This section determines the biaxial strain in the (0001) plane at which the band gap of TiSi2C3 (P3m1) reaches 0.71 eV, within 0.02 eV, using PBEsol calculations in VASP. Calculations are available only at the settings -4.5, -3, -1.5 and 0 %.

The opening run is made at 0 % and gives 1.16 eV.

The value from the first run, made at the end of the available range, is too high. The search accordingly moves to the settings that remain on one side, beginning with -3 %, which gives 0.89 eV.

By a linear estimate through the last two points, the target lies at about -5.0 %. The next run therefore uses -4.5 % and gives 0.70 eV.

The target of 0.71 eV is thereby met within the tolerance, and the search ends after three runs.